## Selecting one of the crystals that contain zirconium by its band gap

Which of 11 crystals that contain zirconium has a band gap of 2.2 eV, within 0.1 eV? Candidates are calculated one at a time with LDA in GPAW. Before these calculations, the structures were relaxed with PBE.

For all candidates, the mean atomic mass is known in advance, as listed below.

| candidate | mean atomic mass (u) |
|---|---|
| BaZrAl4Au4 (P4mm) | 112 |
| ZrHf2TiO8 (C222) | 52 |
| BaSrZr2O6 (Amm2) | 50 |
| ScZr2Al (Heusler) | 64 |
| Zr4AlGeC2 (P-6m2) | 61 |
| ZrGeO3 (Amm2) | 42 |
| ZrTaN2 (P3m1) | 75 |
| Zr2GeO6 (C222) | 39 |
| Zr2HfN3 (I4/mmm) | 67 |
| ZrSnSe2S2 (C2) | 72 |
| Ba2ZrTiO6 (Amm2) | 51 |

The choice of candidates is guided by earlier results for crystals that contain zirconium. In these, the band gap is mostly smaller when the mean atomic mass is higher.

The first candidate is Zr2HfN3, with a band gap of 0.0 eV. Since the value is too low, Zr2GeO6 is taken next for its lower mean atomic mass of 39 u. The result is 4.3 eV. A linear estimate from the last two results places the target near a mean atomic mass of 53 u. The closest remaining candidate is ZrHf2TiO8, at 52 u, which gives 2.9 eV. A straight line through the last two results puts the target at a mean atomic mass of about 58 u. Of the remaining candidates, Zr4AlGeC2 comes nearest, with 61 u. It gives 0.0 eV. The search ended without a match after four runs. Based on the results so far and the search rule, the sought crystal should have a mean atomic mass between 52 u and 61 u. None of the untried candidates falls in this range. The closest result was that of ZrHf2TiO8, with 2.9 eV.